## Finding the biaxial strain in the (0001) plane that gives Cu3TeS3Cl (R3m) a target mean nearest-neighbour distance

Using PBEsol in SIESTA 5.4.2, the biaxial strain in the (0001) plane was adjusted from run to run to bring the mean nearest-neighbour distance of Cu3TeS3Cl (R3m) to 2.320 Å, within 0.001 Å. The available settings are limited to 0, +1, +2 and +3 %.

The first run, at +1 %, gives 2.314 Å.

The current value is too low, and stretching a crystal usually moves its atoms apart. The search therefore continued with +2 %, which produced 2.320 Å.

The result falls within the tolerance, which completes the search.